Selecting one of the films that contain oxygen by its ionisation energy

The task is to find, among 9 films that contain oxygen, one with an ionisation energy of 5.70 eV ± 0.10 eV. Candidates are calculated one by one with optB88-vdW in SIESTA. All calculations start from structures relaxed with PBE. For each candidate, the band gap is already known from earlier calculations. The values follow.

```
candidate         crystal structure                   film  band gap (eV)
SiGeO4(100)                    Cmmm                  9.2 Å           2.09
NbVO4(100)                     Imm2                  4.0 Å           0.28
HfO2(100)                  P4_2/nmc                 10.8 Å           3.82
BaLaGaO4(100)                  I4mm                  9.9 Å           1.96
Li2Nb2SO5(10-11)                  –  9 Å, S at the surface           2.36
SiO2(0001)                   P3_121                  7.4 Å           3.58
Ta2O5(010)                     Cmmm                 19.7 Å           0.86
AlCuO2(11-20)              P6_3/mmc                  7.2 Å           1.61
YNbO4(110)                     C2/c                  4.8 Å           3.74
```

For films that contain oxygen, earlier results link band gap and ionisation energy. A larger band gap usually comes with a higher ionisation energy. The next candidate is chosen on this basis. The first candidate is HfO2(100). Its ionisation energy comes out at 6.08 eV. The result is above the target, so a crystal with a smaller band gap comes next. This is SiO2(0001), with 3.58 eV. Its result is 8.68 eV. This is a step away from the target, contrary to the rule of thumb. The band gap of SiO2(0001) did not predict it well. The search continues. Since the value is too high, we move to a smaller band gap and calculate Ta2O5(010) (0.86 eV), which yields 5.69 eV. This crystal matches the target. The search ends after three runs.